Selecting a crystal by its substitution energy from among zinc-doped crystals

We search 9 zinc-doped crystals for one whose substitution energy equals 5.395 eV within 0.200 eV. Each candidate requires a calculation with PBEsol, carried out in the unnamed plane-wave code.

For each candidate, the distance to the site's neighbours has already been calculated. These values are collected in the following table.

| candidate | crystal structure | defect | mean distance to neighbours (Å) |
|---|---|---|---|
| LiAlO2 | P4_12_12 | Zn-doped, cell of 32 atoms | 2.0751 |
| Ga2AgAsSe2 | I-4m2 | Zn-doped, cell of 30 atoms | 2.4364 |
| GeO2 | P3_121 | Zn-doped, cell of 27 atoms | 1.8659 |
| NiCuPd4Sn2 | Pmmm | Zn-doped, cell of 32 atoms | 2.7446 |
| Al5NiCu2Ag2 | Cm | Zn-doped, cell of 30 atoms | 2.5853 |
| WSi2 | I4/mmm | Zn-doped, cell of 27 atoms | 2.6508 |
| GaCuTe2 | I-42d | Zn-doped, +2% biaxial strain in the (001) plane, cell of 32 atoms | 2.6456 |
| Al2O3 | R3m | Zn-doped, cell of 35 atoms | 2.1082 |
| La2GaIn | P4/mmm | Zn-doped, cell of 32 atoms | 3.2268 |

Among zinc-doped crystals, a larger distance to the site's neighbours has mostly been found together with a lower substitution energy in earlier results. The search makes use of this.

The first candidate is Zn-doped Ga2AgAsSe2, and its substitution energy comes out as 0.382 eV.

Too low. We move to a smaller distance to the site's neighbours and take Zn-doped GeO2, whose distance to the site's neighbours is 1.8659 Å. The result is 5.398 eV.

The result falls within the tolerance, and the search among the crystals stops here after two runs.